Minimum optical phonon frequency of LiTaO3 (R3c) as a function of biaxial strain in the (0001) plane

This search looks for the biaxial strain in the (0001) plane at which the minimum optical phonon frequency of LiTaO3 (R3c) comes to 142.4 cm⁻¹, to within 0.9 cm⁻¹. PBE calculations, run in VASP. The available settings are -2.4, -1.2, 0, +1.2 and +2.4 %, and no others can be run.

The first calculation, at 0 %, returns 135.9 cm⁻¹. Result too low, direction unknown. At +1.2 %: 130.5 cm⁻¹. A straight line through the last two runs reaches the target near -1.4 %. Nearest available setting -1.2 % gives 139.8 cm⁻¹. Drawing a line through the last two results gives about -1.9 %. At -2.4 % the result is 142.7 cm⁻¹. This result is close enough to 142.4 cm⁻¹, and the search ends.